Suppose we need the maximum gap near the Fermi level of SiGeN2O (P2_1) to be 1.849 eV, within 0.060 eV. Calculations with PBEsol in Quantum ESPRESSO tell us which share of N replaced by S achieves this. Calculations are available only at the following settings: 0, 8.33, 12.5 and 25 %.

At 12.5 %, the first run gives 1.726 eV.
The value is too low, and the direction to move is not yet known, so a second run follows at 25 %. It yields 1.656 eV.
Since that step took us further from the target, we turn round and try 8.33 %. It yields 1.887 eV.
This is within the tolerance, so 8.33 %, with 1.887 eV, answers the question after three runs.
Exactly 1.849 eV would correspond, by interpolation between the runs, to about 9.31 %.